**Finding a target band gap among crystals that contain chlorine**

Among 12 crystals that contain chlorine, we looked for one with a band gap of 3.9 eV, within 0.3 eV. The band gap was calculated with G0W0@LDA in ABINIT, candidate by candidate. The crystal structures had been relaxed with PBEsol before these calculations. We already had the mean atomic mass of all candidates. Here it is.

<table>
<tr><th>candidate</th><th>mean atomic mass (u)</th></tr>
<tr><td>Tl2BrCl (P4/mmm)</td><td>131</td></tr>
<tr><td>CuCl (wurtzite)</td><td>49</td></tr>
<tr><td>Sr2H2BrCl (P4mm)</td><td>49</td></tr>
<tr><td>CaCl2 (fluorite)</td><td>37</td></tr>
<tr><td>CsRbICl (P4mm)</td><td>95</td></tr>
<tr><td>CsSnCl3 (cubic perovskite)</td><td>72</td></tr>
<tr><td>RbCl (CsCl type)</td><td>60</td></tr>
<tr><td>TlCl (rock salt)</td><td>120</td></tr>
<tr><td>CaCl2 (rutile)</td><td>37</td></tr>
<tr><td>CaCl2 (Pnnm)</td><td>37</td></tr>
<tr><td>BaCl2 (fluorite)</td><td>69</td></tr>
<tr><td>NaCl (rock salt)</td><td>29</td></tr>
</table>

The choice followed earlier results for crystals that contain chlorine. In these, the band gap was mostly smaller where the mean atomic mass was higher.

1. First came CaCl2 (rutile). Its band gap was 8.3 eV.
2. That was too high. So a crystal with a higher mean atomic mass came next: CsRbICl, with 95 u. It gave 6.4 eV.
3. This was too high. We picked Tl2BrCl, with a higher mean atomic mass of 131 u. The result was 2.8 eV.
4. Fitting a straight line to the last two results gave a mean atomic mass of about 120 u. The next run was on TlCl, with 120 u. The value was 3.8 eV.

The crystal matched the target. We stopped here.